# Finding the biaxial strain in the (0001) plane that gives MgAl2Se2S2 (R-3m) a target minimum direct gap

The task is to find the biaxial strain in the (0001) plane that gives MgAl2Se2S2 (R-3m) a minimum direct gap of 2.28 eV, to within 0.01 eV. The runs use LDA in CP2K. Calculations are available only at the following settings: -2.4, -1.6, -0.8 and 0 %.

We start at 0 % and obtain 2.13 eV. The opening run took the outermost setting and fell short of the target. This leaves a single direction open. Moving to -1.6 % gives 2.28 eV. The result is close enough to the target of 2.28 eV, and the search stops here.